Which of 9 films with (11-20) faces that contain selenium has a minimum direct gap of 2.18 eV, within 0.08 eV? To answer this, candidates are calculated one after another using r2SCAN in VASP. Earlier calculations give the following values of mean nearest-neighbour distance for the candidates.

```
candidate	crystal structure	film	mean nearest-neighbour distance (Å)
Mg3Se2S(11-20)	P3m1	8.3 Å	2.45
Zn5Te4Se(11-20)	R3m	6.4 Å	2.54
ZnCdSe2(11-20)	P3m1	8.3 Å	2.46
Zn3SeS2(11-20)	P3m1	3.9 Å	2.27
Cd2HgTe2Se(11-20)	P3m1	4.5 Å	2.68
Cd2SeS(11-20)	R-3m	3.9 Å	2.53
InAgSe2(11-20)	R-3m	3.9 Å	2.48
Sn3TeSe2(11-20)	P-3m1	8.7 Å	2.80
ZnCdTeSe(11-20)	R3m	8.6 Å	2.51
```

In earlier work on films with (11-20) faces that contain selenium, those with a larger mean nearest-neighbour distance were mostly found to have a smaller minimum direct gap. Candidates are picked with this in mind.

The first candidate is Sn3TeSe2(11-20), whose minimum direct gap comes out at 0.98 eV.

The result lies below the target. The next choice, Zn5Te4Se(11-20), has a smaller mean nearest-neighbour distance of 2.54 Å and gives 2.26 eV.

That matches the target of 2.18 eV to within tolerance, so this crystal is the one sought, found after two runs.